At what biaxial strain in the (001) plane does the minimum direct gap of VCoSi (half-Heusler) come to 1.712 eV? A result within 0.001 eV is accepted, and each run is made with G0W0@PBEsol in VASP. The crystal structures had been relaxed with PBEsol before these calculations were made. Only a limited set of settings is available for the calculations, namely -3, -2, -1 and 0 %.

A first run is made at −2 %, and a value of 1.615 eV is obtained. A value below the target is obtained, and a second point is needed to see the trend. At −1 %, the result is 1.710 eV. As the previous step was correct in direction but short of the target, the next run is made at 0 %, giving 1.712 eV. Since this lies within the tolerance, no further run is needed.

A summary of all runs is given in the following table, arranged in the order in which they were made.

```
strain (%)  minimum direct gap (eV)
−2                            1.615
−1                            1.710
0                             1.712
```